### Screening crystals that contain cadmium for a given shear modulus

Using r2SCAN+rVV10 in the unnamed plane-wave code, calculate the shear modulus of 11 crystals that contain cadmium one by one until one comes to 20.27 GPa within 1.00 GPa.

Mean nearest-neighbour distance for each candidate, from earlier calculations:

| candidate | mean nearest-neighbour distance (Å) |
|---|---|
| CdCoSe2 (P-4m2) | 2.6032 |
| Cr2CdS4 (spinel) | 2.4269 |
| CdI2 (CdI2 type) | 2.9951 |
| CdCl2 (R-3m) | 2.6375 |
| MgCdH4O4 (C2/m) | 1.2064 |
| Mg3Cd (Cu3Au type) | 3.1135 |
| CdI2 (P3m1) | 2.9950 |
| CdPbI4 (R-3m) | 3.1176 |
| Cd2TeSe (P3m1) | 2.6892 |
| CdSn2Se2S (P3m1) | 2.8676 |
| Cr3AlCd2S8 (R-3m) | 2.4263 |

For crystals that contain cadmium, a larger mean nearest-neighbour distance has mostly gone with a lower shear modulus in earlier results. This guides the choice here. Began with CdSn2Se2S and got 25.06 GPa. That is above the target. Moved to a larger mean nearest-neighbour distance with CdPbI4, at 3.1176 Å. Result: 7.57 GPa. From a linear estimate the target should lie at a mean nearest-neighbour distance of about 2.9361 Å. The nearest candidate still untried is CdI2 (P3m1), at 2.9950 Å, which gives 9.38 GPa. Nothing found after three runs. The results and the guiding rule place the wanted mean nearest-neighbour distance between 2.8676 Å and 2.9950 Å. No candidate left untried lies there. Nearest was CdSn2Se2S, with 25.06 GPa.